GaAlN2 (P3m1): the biaxial strain in the (0001) plane required for a given density

The biaxial strain in the (0001) plane at which the density of GaAlN2 (P3m1) reaches 4.776 g/cm³, within 0.010 g/cm³, was determined by calculations with PBE in VASP. No runs can be made at settings other than -2, -1, 0, +1 and +2 %.

The search was started at 0 %, where 4.624 g/cm³ was obtained.

The run so far gave a value that is too low, and stretching a crystal usually lowers its density. This points towards -2 %, which was run next and gave 4.769 g/cm³.

With this result the target of 4.776 g/cm³ is reached within the tolerance, and the search was ended after two runs.